The search concerned 11 crystals of two elements. A band gap of 5.073 eV, with a tolerance of 0.300 eV, was to be found, and the candidates were calculated one at a time at the B3LYP level with VASP 6.6.1. Prior to these calculations, the structures were relaxed with PBE. For all candidates, the mean atomic mass was known beforehand. The values are given below.

| candidate | structure | mean atomic mass (u) |
|---|---|---|
| YN | P6_3/mmc | 51 |
| GeO2 | P6_222 | 35 |
| GaP | zinc blende | 50 |
| BAs | zinc blende | 43 |
| NbTe4 | P4/mcc | 121 |
| YN | NiAs type | 51 |
| MgO | rock salt | 20 |
| BN | wurtzite | 12 |
| SiO2 | P4_12_12 | 20 |
| RuGe | P6_3/mmc | 87 |
| SiGe | zinc blende | 50 |

Among crystals of two elements, a higher mean atomic mass has mostly been found together with a smaller band gap in earlier results. The choice of the next candidate is guided by this. A first calculation for SiO2 gave 7.533 eV. A result above the target was obtained, so SiGe was selected, having a higher mean atomic mass of 50 u. The calculation gave 1.792 eV. A linear estimate from the last two results indicated a mean atomic mass of about 33 u. The nearest remaining candidate, GeO2 (35 u), yielded 5.074 eV. The target of 5.073 eV is thus met within the tolerance, and the search is concluded after three runs.